PBE calculations in the unnamed code locate the share of In replaced by Sb that gives In (I4/mmm) a density of states near the Fermi level of 0.505 states/eV per atom, within 0.007 states/eV per atom. The available runs cover 0, 37.5, 50, 87.5 and 100 % and no settings in between.

The search begins at 87.5 %, which gives 0.595 states/eV per atom. That is too high, and one run does not show which way to go, so the second run uses 50 %. It gives 0.581 states/eV per atom. The step helps but does not reach the target. The next run, at 37.5 %, gives 0.507 states/eV per atom. That result meets the tolerance, and the search ends after three runs.